Which share of Si replaced by P gives Si10GeSn (Cm) a distance to the site's neighbours of 2.3453 Å, within 0.0007 Å? Runs with r2SCAN in VASP are carried out until this is settled. Each run must use one of the following settings: 0, 3.33, 5 and 10 %.

A first calculation is made at 0 %. The result is 2.3683 Å.

An initial value above the target, obtained at the limit of the range, left settings on only one side to try. Next was 5 %: 2.3468 Å.

Since the previous step did not go far enough, the search continues at 10 %, with the result 2.3435 Å.

The search ends without a setting that meets the tolerance. Between the neighbouring settings 5 % and 10 % the result passes the target of 2.3453 Å, yet both results lie outside the tolerance. The best available is 5 %, which gives 2.3468 Å, and a straight-line estimate puts the target at about 7.3 %.